Runs with PET-OMAD-S in UPET 0.3.1 search for the biaxial strain in the (0001) plane that brings the mean nearest-neighbour distance of ZrHfN2 (P-6m2) to 2.2254 Å, within 0.0010 Å. At -3, -2, -1 and 0 % a run is possible, and at no other setting.

At 0 %, the first result is 2.2531 Å. So far the result is too high, and stretching a crystal usually moves its atoms apart. That points to -1 %, which gives 2.2429 Å.

By a linear estimate, the target lies near -2.7 %. The next run uses the nearest setting, -3 %, and returns 2.2259 Å. That is within the tolerance of the target, so the search ends.